Calculations with r2SCAN in VASP search 13 crystals that contain scandium for a minimum direct gap of 1.2 eV, within 0.2 eV, one candidate at a time.

Earlier calculations supply the mean nearest-neighbour distance for all candidates, and the table below lists them.

\begin{tabular}{lr}
\hline
candidate & mean nearest-neighbour distance (Å) \\
\hline
Sc2BN3 (P6\_3mc) & 1.83 \\
Sc3Al2BN6 (Amm2) & 1.85 \\
Sc4AlN5 (R-3m) & 2.20 \\
ScTaO4 (Cmc2\_1) & 1.96 \\
La2YScO6 (P-3m1) & 2.29 \\
ScPdSb (half-Heusler) & 2.75 \\
LaScSi2O7 (C2) & 1.73 \\
Sc3Si2N3O4 (I-4m2) & 1.91 \\
YScBN3 (P3m1) & 2.15 \\
Y2ScAlN4 (P2/m) & 2.26 \\
MgSc4ZnO8 (F-43m) & 2.05 \\
Sc3In3WO12 (R3) & 2.01 \\
Sc2Si2O7 (C2/m) & 1.71 \\
\hline
\end{tabular}

Earlier results for crystals that contain scandium show that those with a larger mean nearest-neighbour distance mostly have a smaller minimum direct gap, and this guides the choice of the next candidate.

We begin with ScTaO4 and obtain 4.1 eV. Since the value is too high, the search moves to La2YScO6, whose mean nearest-neighbour distance is larger at 2.29 Å. Its result is 2.5 eV. Too high, so we pick a crystal with a larger mean nearest-neighbour distance. The choice is ScPdSb, at 2.75 Å, which gives 1.3 eV. With 1.3 eV, ScPdSb meets the target after three runs.